## Searching among zinc-doped crystals for a target substitution energy

The task is to find, among 10 zinc-doped crystals, a crystal with a substitution energy of 6.6 eV, within 0.3 eV. Candidates are calculated one after another with PBEsol in Quantum ESPRESSO.

Values of the distance to the site's neighbours from earlier calculations are available for all candidates and are listed below.

| candidate | crystal structure | defect | mean distance to neighbours (Å) |
|---|---|---|---|
| TlS | I4/mcm | Zn-doped, cell of 32 atoms | 2.383 |
| GaIn2P3 | P3m1 | Zn-doped, cell of 24 atoms | 2.354 |
| BN | wurtzite | Zn-doped, cell of 36 atoms | 1.832 |
| LiAlO2 | P4_12_12 | Zn-doped, cell of 32 atoms | 2.079 |
| AlInAs2 | P-4m2 | Zn-doped, cell of 32 atoms | 2.448 |
| ScAl2GaN4 | P3m1 | Zn-doped, cell of 32 atoms | 2.025 |
| AlNi | CsCl type | Zn-doped, cell of 32 atoms | 2.497 |
| Hg2TeSe | R3m | Zn-doped, cell of 28 atoms | 2.578 |
| InCuSe2 | I-42d | Zn-doped, cell of 32 atoms | 2.460 |
| ScAlO3 | R32 | Zn-doped, cell of 40 atoms | 2.096 |

Earlier results for zinc-doped crystals show that those with a larger distance to the site's neighbours mostly have a lower substitution energy. This guides the choice of the next candidate.

Starting with Zn-doped AlNi, the substitution energy is found to be 0.8 eV.

The value is below the target, which points to a smaller distance to the site's neighbours. Accordingly, Zn-doped ScAl2GaN4 (distance to the site's neighbours 2.025 Å) is calculated and gives 4.1 eV.

Since the value lies below the target, Zn-doped BN follows, with its smaller distance to the site's neighbours of 1.832 Å. It yields 6.8 eV.

This agrees with the target of 6.6 eV within the tolerance, which identifies the crystal sought after three runs.